# ZrAl2PbO6 (I-42m): pressure required for a given minimum direct gap

For ZrAl2PbO6 (I-42m), which pressure gives a minimum direct gap of 2.748 eV within 0.010 eV? Calculations with revTPSS in VASP 6.6.1 decide. Structural relaxation was done separately, with r2SCAN. The admissible settings are 0, 5, 10, 15 and 20 GPa, and no others.

First run, at 0 GPa: 2.822 eV. Since the first run already sat at an end of the range and came out too high, every remaining candidate lies on one side of it. Next: 5 GPa. Result: 2.749 eV. This is within the tolerance, and the search ends.